## TiN (P6_3/mmc): finding the strain along [11-20] under uniaxial stress that gives the wanted uniaxial stress

We look for the strain along [11-20] under uniaxial stress at which the uniaxial stress of TiN (P6_3/mmc) reaches 6.48 GPa, within 0.70 GPa, and answer this with GFN1-xTB calculations in tblite 0.8.0. At present the workflow accepts just the settings -2, -1, +1 and +2 %.

At −1 %, the first calculation yields −3.55 GPa. The last run leaves the value too low. It is known that more stretching needs more tensile stress. Accordingly, the next run takes +2 %, giving 6.44 GPa. This is within the tolerance, so the search ends.